Using VASP 6.6.1 with PBEsol, we change the share of Si replaced by Ge for NiSi2 (fluorite) until its bulk modulus lies within 0.8 GPa of 143.3 GPa. Only 0, 37.5, 50, 75 and 100 % are available as settings for the runs.

The first run, at 100 %, gives 123.5 GPa.

With the starting setting at one end of the range giving too low a value, all remaining candidates lie on one side. Running 50 % gives 141.5 GPa.

Right direction, too small a step. The next run is further on, at 37.5 %, and gives 143.4 GPa.

That meets the target 143.3 GPa within the tolerance. Search complete after three runs.

For exactly 143.3 GPa, interpolation between the runs suggests about 38.2 %.